Our task is to find, among 11 films that contain zirconium, a crystal whose density of states near the Fermi level is 1.25 states/eV per atom, within 0.03 states/eV per atom. Each candidate is calculated in turn with PBE, using VASP. Earlier calculations give the following values of mean nearest-neighbour distance for the candidates.

| candidate | crystal structure | film | mean nearest-neighbour distance (Å) |
|---|---|---|---|
| ZrHfC2(11-20) | R-3m | 8.3 Å | 2.2533 |
| Zr2AlN(10-10) | P6_3/mmc | 11.3 Å | 2.3961 |
| ZrHfCo4Si4(010) | C2/m | 3.7 Å | 2.3176 |
| Zr2Ni(101) | I4/mcm | 8.2 Å | 2.6215 |
| ZrHfNiP(010) | P2_1/m | 7.2 Å | 2.4498 |
| ZrNi(001) | Cmcm | 8.1 Å | 2.5757 |
| ZrHf2CN2(010) | Imm2 | 9.2 Å | 2.1967 |
| Sc4Zr2Al3(11-20) | – | 7 Å, Zr at the surface | 2.9006 |
| ZrTiSi2(010) | Pmc2_1 | 5.2 Å | 2.5251 |
| ZrPtSi2(110) | Pmn2_1 | 10.0 Å | 2.5121 |
| ZrHfN2(11-20) | P-6m2 | 9.5 Å | 2.1846 |

For films that contain zirconium, earlier results suggest that mean nearest-neighbour distance and density of states near the Fermi level mostly rise together. A candidate with a larger mean nearest-neighbour distance is therefore likely to have a higher density of states near the Fermi level, and we choose accordingly. Starting with ZrHfN2(11-20), we obtain 0.51 states/eV per atom. The result is below the target. We therefore try ZrNi(001), with a larger mean nearest-neighbour distance of 2.5757 Å, and obtain 0.97 states/eV per atom. Since we are below the target, we choose a crystal with a larger mean nearest-neighbour distance. Zr2Ni(101), at 2.6215 Å, gives 1.28 states/eV per atom. This value is within the tolerance, so this crystal is the one we wanted.